## Matching a required band gap across crystals that contain gallium

Using LDA in FLEUR MaX-R8.1, we calculated the band gap for one candidate at a time in order to find which of 14 crystals that contain gallium reaches 1.332 eV within 0.070 eV. Structural relaxation had been performed separately, using PBEsol, before the properties were calculated.

The mean atomic mass, which is already known for every candidate, is listed below.

| candidate | mean atomic mass (u) |
|---|---|
| Ga4AgAu (Pmn2_1) | 97 |
| SrLi3GaTe4 (P-43m) | 77 |
| Ga12Mo (Im-3) | 72 |
| YGaIn4N6 (P-3m1) | 58 |
| AlGaAg2O4 (C2/m) | 47 |
| Y6ScGaN8 (C2/m) | 48 |
| Al2GaSb2P (Imm2) | 66 |
| GaBi (zinc blende) | 139 |
| YAl4GaN6 (Cm) | 29 |
| Ga4As3P (Pmm2) | 67 |
| Ga2InP3 (I-4m2) | 58 |
| GaAlP2 (P3m1) | 40 |
| ScGaN2 (C2/m) | 36 |
| LuGa2InO6 (P-3m1) | 53 |

In previous work on crystals that contain gallium, crystals with a higher mean atomic mass were found for the most part to have a smaller band gap. This observation informed the order in which candidates were examined. The initial candidate was Ga4As3P, whose band gap came out at 0.570 eV. With the result below the target, the search moved to GaAlP2, whose mean atomic mass is lower at 40 u, and obtained 1.368 eV. This crystal thus satisfies the target of 1.332 eV and concludes the search.